### In search of the right strain along [001] under uniaxial stress: the volume per atom of NbI2O (C2)

The aim here is to find the strain along [001] under uniaxial stress at which NbI2O (C2) attains a volume per atom of 26.851 Å³, to within 0.020 Å³. The answer comes from calculations with r2SCAN+rVV10, run in the unnamed plane-wave code. Within this study, a crystal can be computed at -3, -2, -1 and 0 % only.

Starting at −3 % gives a value of 26.722 Å³. It is well established that stretching a crystal usually gives it more volume. As the current result was too low, the setting −1 % was the sensible next choice, and it returned 26.993 Å³. On a linear estimate from the last two runs, the target lies near −2.0 %. The nearest setting on offer is −2 %, with a result of 26.861 Å³. This meets the target within the tolerance, and three runs were needed in all.